# Finding the biaxial strain in the (110) plane at which CdSe (zinc blende) reaches a given mean nearest-neighbour distance

Aim: find the biaxial strain in the (110) plane at which CdSe (zinc blende) has a mean nearest-neighbour distance of 2.6043 Å (tolerance 0.0010 Å). Method: LDA, run in CP2K 2026.2. Calculations are limited to the settings -3, -2, -1 and 0 %.

First run at 0 %: 2.6151 Å.

The result is too high, and stretching a crystal usually moves its atoms apart. Moved to −1 % accordingly, which gives 2.6046 Å. That meets the target of 2.6043 Å within tolerance. No further runs needed.